At which biaxial strain in the (001) plane does the volume per atom of ScInN2 (C2/m) reach 11.571 Å³, give or take 0.030 Å³? Calculations with PBEsol in VASP can answer that. Results can be obtained for -2, -1, 0, +1 and +2 % and nothing in between.

We start at 0 % and get 11.887 Å³. With the current value too high, we can use a simple physical fact. Stretching a crystal usually gives it more volume. Following this, the search moves to -1 % and obtains 11.727 Å³. The linear estimate from the last two runs is about -2.0 %. The nearest setting to that is -2 %, and the run there gives 11.571 Å³. This is close enough to the target of 11.571 Å³, and the search stops.